### Searching crystals of space group P4mm that contain oxygen for a wanted volume per atom

Here the search runs over crystals, not settings: 12 crystals of space group P4mm that contain oxygen, each calculated in turn with PBE in VASP 6.6.1, until one has a volume per atom of 14.76 Å³ within 0.10 Å³.

Each candidate's mean atomic mass is already available:

```
candidate,mean atomic mass (u)
FeIrBi2O6,76.20
Ca2ZrTiO6,31.52
NiSbO3,45.69
SrHf2PbO6,74.78
TiZnBi2O6,62.72
Li2Cu4BiAsO8,42.50
CuBiO2,76.13
AgBiO2,87.21
Sr2TiSnO6,43.78
AuBiO2,109.49
MoTeO6,39.94
BaZrHfPbO6,71.02
```

Earlier results for crystals of space group P4mm that contain oxygen show that those with a higher mean atomic mass mostly have a larger volume per atom. We use this to guide the choice.

The calculation for Ca2ZrTiO6, the first candidate, gives 13.71 Å³.

The result is below the target, so we move to a higher mean atomic mass. The crystal NiSbO3, at 45.69 u, gives 11.53 Å³.

NiSbO3 does not follow the rule of thumb, since its result is further from the target. So mean atomic mass is only a rough guide, and the search continues. Since the value is too low, the next candidate has a higher mean atomic mass: AuBiO2 with 109.49 u, giving 16.46 Å³.

From the last two results, a linear estimate gives a mean atomic mass of about 87.49 u. We take AgBiO2, the nearest remaining crystal at 87.21 u, and get 16.32 Å³.

To come down, we choose TiZnBi2O6, whose mean atomic mass is lower, at 62.72 u. Its result is 14.05 Å³.

Draw a straight line through the last two results: it reaches the target at a mean atomic mass of about 70.38 u. Among those left, BaZrHfPbO6 with 71.02 u is nearest. Its result is 14.81 Å³.

This crystal meets the target within the tolerance, and the search ends after six runs.